Finding the biaxial strain in its plane at which GaSBr (single layer) reaches a target band gap

Which biaxial strain in its plane gives GaSBr (single layer) a band gap of 3.00 eV, allowing 0.01 eV? The answer comes from calculations with PBE0@PBE, run in GPAW 26.7.0. All calculations start from structures that had been relaxed with PBEsol. Runs can only be done at -0.5, 0, +0.5 and +1 %. Nothing in between is available.

A first run at +1 % gives a value of 3.17 eV.

With the first run at an extreme setting giving too high a value, there was only one way to go, and 0 % was run next, giving 3.06 eV.

From a linear estimate through the last two points, the target lies near -0.55 %. The closest available setting, -0.5 %, yields 3.00 eV.

This lies within the tolerance, and the search ends.